**Band gap of GaAs (zinc blende) as a function of pressure**

For GaAs (zinc blende), the pressure that gives a band gap of 1.23 eV within 0.01 eV is determined with G0W0@PBE, using ABINIT 10.8.3. Structural relaxation had been carried out separately, with PBEsol, prior to these calculations. The available settings are limited to 0, 0.5, 1, 1.5 and 2 GPa.

A first run is made at 0 GPa and gives 0.99 eV. 0.5 GPa was chosen next and gave 1.05 eV. It was selected because the first run, made at an extreme setting, gave a value that was too low, which leaves only the settings on one side.

A straight line through the last two runs reaches the target at about 2.00 GPa. The nearest available setting, 2 GPa, gives 1.23 eV. The tolerance is met, and the search is concluded after three runs.